Which of 13 crystals of space group P3m1 that contain antimony has a mean nearest-neighbour distance of 2.671 Å, within 0.010 Å? The mean nearest-neighbour distance is calculated with PET-MAD-S 1.6 in UPET 0.3.1, one candidate at a time. The candidates are listed below together with their known mean atomic mass.

| candidate | mean atomic mass (u) |
|---|---|
| Al2Ga2SbAs3 | 67.49 |
| Ga5InSb4As2 | 91.69 |
| AlIn2SbP2 | 73.39 |
| AlB2Sb3 | 68.98 |
| Ga3Sb2N | 77.78 |
| In6SbAs3N2 | 88.62 |
| AlGa2Sb2P | 73.49 |
| NaPdPtSb | 111.56 |
| Al3SbAs2 | 58.76 |
| AlGa2Sb3 | 88.62 |
| Ga3In2AuSb6 | 113.86 |
| Ga5InSb6 | 99.50 |
| B3SbAsN | 40.52 |

Earlier results for crystals of space group P3m1 that contain antimony show that a higher mean atomic mass mostly goes with a larger mean nearest-neighbour distance. This is used to guide the choice of candidates. Starting with AlGa2Sb2P, the result is 2.510 Å. The value falls short of the target. Next, In6SbAs3N2 is chosen for its higher mean atomic mass (88.62 u), and 2.414 Å is obtained. With In6SbAs3N2, the distance to the target increases, so the mean atomic mass cannot be the only relevant quantity. The search is carried on. Since the result is too low, a higher mean atomic mass is required. The candidate NaPdPtSb (111.56 u) gives 2.713 Å. Too high a value calls for a lower mean atomic mass, and Ga5InSb6, with 99.50 u, is calculated next, yielding 2.668 Å. The target, 2.671 Å, is met by this crystal, which is therefore the one sought.